Among 12 sheets that contain bismuth, one is sought whose ionisation energy is 5.09 eV, within 0.07 eV. Each candidate is calculated in turn, using LDA in VASP. The crystal structures had been relaxed with PBE+D3(BJ) before these calculations. For each candidate, the band gap is already known from earlier calculations. The following table gives these values.

| candidate | form | band gap (eV) |
|---|---|---|
| BiSbN2F2 | single layer | 1.701 |
| BiSb3Te6 | single layer | 0.739 |
| Bi2PICl2 | 2 layers | 0.964 |
| BiSbS2I2 | 2 layers | 1.511 |
| Bi2Te2S | 2 layers | 0.495 |
| NaBiCl4 | single layer | 2.668 |
| BiSbTe2Se | 3 layers | 0.262 |
| BiSbTe3 | 2 layers | 0.402 |
| Bi4Te5Se | 2 layers | 0.441 |
| BiSbS3 | 3 layers | 0.489 |
| Bi2Se2S | 2 layers | 0.434 |
| BiI3 | 4 layers | 2.259 |

For sheets that contain bismuth, a larger band gap mostly goes with a higher ionisation energy. The search uses this as a guide.

First, BiSb3Te6 is calculated. The result is 5.26 eV.

This is too high. So the next candidate should have a smaller band gap. It is Bi2Te2S, with a band gap of 0.495 eV. It gives 5.33 eV.

Against the rule of thumb, Bi2Te2S moved the result away from the target. So the band gap is only a rough guide. The search goes on. To bring the value down, a smaller band gap was needed. BiSbTe2Se, with a band gap of 0.262 eV, came next and gave 5.12 eV.

The value is close enough to 5.09 eV. This crystal is therefore the answer.